Goal: find the pressure that gives Sc2InN3 (P-3m1) a maximum zone-centre phonon frequency without LO shift of 604.5 cm⁻¹, to within 0.8 cm⁻¹. Method: PBE in Quantum ESPRESSO. The available settings are 0, 1.5, 3 and 4.5 GPa. No other values can be run.

Starting at 0 GPa gives 598.5 cm⁻¹. As the first run was made at an end of the range and fell short, there is just one direction left to explore. Trying 3 GPa gives 609.8 cm⁻¹. From the last two runs, a linear estimate gives about 1.6 GPa. The closest setting we can use is 1.5 GPa. This gives 604.3 cm⁻¹. That is close enough to 604.5 cm⁻¹. We stop here.